# ZrMn2 (P6_3/mmc): formation energy controlled by share of Zr replaced by Hf

Target: a formation energy of −0.218 eV/atom ± 0.004 eV/atom for ZrMn2 (P6_3/mmc). Setting varied: share of Zr replaced by Hf. Method: SevenNet-0, run in SevenNet 0.13.0. Runs are possible only at the following settings: 0, 25, 50, 75 and 100 %.

First run: 75 %, giving −0.256 eV/atom.

The result falls short of the target. A second run, at 100 %, shows the direction and gives −0.274 eV/atom.

The last two runs give a linear estimate of about 22 %. At 25 %, the nearest available setting, the result is −0.218 eV/atom.

That is within the tolerance. The search stops here, after three runs.